### Screening crystals of three elements for a target maximum zone-centre phonon frequency without LO shift

This search looks for a crystal with a maximum zone-centre phonon frequency without LO shift of 242.18 cm⁻¹, within 10.00 cm⁻¹, among 9 crystals of three elements. Each candidate in turn gets a PBEsol calculation in VASP 6.6.1. The following table lists the bulk modulus for each candidate, taken from earlier calculations.

\begin{tabular}{lr}
\hline
candidate & bulk modulus (GPa) \\
\hline
NaInTe2 (R-3m) & 31.97 \\
TiAlCu (I4mm) & 132.79 \\
Zn3CdO4 (P-43m) & 133.49 \\
AlInO3 (R3c) & 181.06 \\
SrGa2Pt3 (P6/mmm) & 143.95 \\
LiGaC (half-Heusler) & 128.48 \\
Cd3Te2S (I-4m2) & 47.02 \\
BaSrF4 (R-3m) & 67.56 \\
ThNi2Si2 (I4/mmm) & 164.17 \\
\hline
\end{tabular}

Earlier results for crystals of three elements show that those with a higher bulk modulus mostly have a higher maximum zone-centre phonon frequency without LO shift. This guides the choice of the next candidate.

The first candidate is LiGaC, with a maximum zone-centre phonon frequency without LO shift of 541.88 cm⁻¹. Since the value is too high, the next choice is NaInTe2, with a lower bulk modulus of 31.97 GPa. The calculation returns 161.89 cm⁻¹. A straight line through the last two results puts the target at a bulk modulus of about 52.36 GPa. Of the remaining candidates, Cd3Te2S comes nearest (47.02 GPa) and gives 234.58 cm⁻¹. That identifies the crystal in question, which ends the search after three runs.